**Finding the share of Se replaced by Te that gives TiSnSe2S2 (single layer) the lattice parameter b we want**

For TiSnSe2S2 (single layer), we look for the share of Se replaced by Te that brings the lattice parameter b to 6.64 Å, within 0.01 Å. Each run uses MACE-MPA-0 in MACE 0.3.16. We can only run calculations at 0, 25, 50, 75 and 100 %, so those are the settings we have to work with.

The first run, at 50 %, gives 6.54 Å. That is too low, and one run doesn't tell us which way to go, so we try 25 % next, which gives 6.50 Å. That step goes the wrong way, so we cross over to 75 %, on the other side, and get 6.64 Å. Close enough: the result sits within the tolerance, so the search ends here.